### Looking through crystals of three elements for the target effective electron mass

Goal: find which of 10 crystals of three elements has an effective electron mass of 0.256 mₑ, within 0.020 mₑ. We calculate the effective electron mass one candidate at a time with r2SCAN+D3(BJ) in GPAW 26.7.0. The structures come from an earlier relaxation with PBE+D3(BJ), a different method from the one used here. Below, the table gives each candidate with its minimum direct gap from earlier calculations.

```
candidate        minimum direct gap (eV)
MgSnO2 (P4mm)                       2.35
CdHgI4 (P-4m2)                      1.90
SbPF10 (P-1)                        5.03
MgB2F8 (P-3m1)                      9.13
CdSnO2 (P4mm)                       1.28
CdHgCl4 (P-4m2)                     2.44
GaInS2 (Pm)                         1.42
CdHgBr4 (P-4m2)                     2.16
Ga2TeSe (P-6m2)                     0.56
ZnSn3O4 (P4mm)                      1.91
```

Earlier results for crystals of three elements show that those with a larger minimum direct gap mostly have a larger effective electron mass. This guides the choice of candidates.

We begin the search at GaInS2, which yields 0.228 mₑ.

The result lies below the target. Next is CdHgI4, whose minimum direct gap is larger (1.90 eV), and it yields 0.261 mₑ.

The result meets the target of 0.256 mₑ, so this crystal is the answer.